Data for CrWO6 (single layer): minimum direct gap against biaxial strain in its plane

At which biaxial strain in its plane does the minimum direct gap of CrWO6 (single layer) reach 1.18 eV, within 0.01 eV? This is determined by calculations with PBE in GPAW 26.7.0. No settings other than 0, +1, +2 and +3 % were considered in the calculations.

First, a run at 0 % is performed, giving 1.25 eV.

A value that was too high was obtained in the first run, which used one of the two extreme settings. The remaining candidates all lay on one side, and +2 % was taken next. The result was 1.18 eV. This value lies within the tolerance, so the search was concluded after two runs.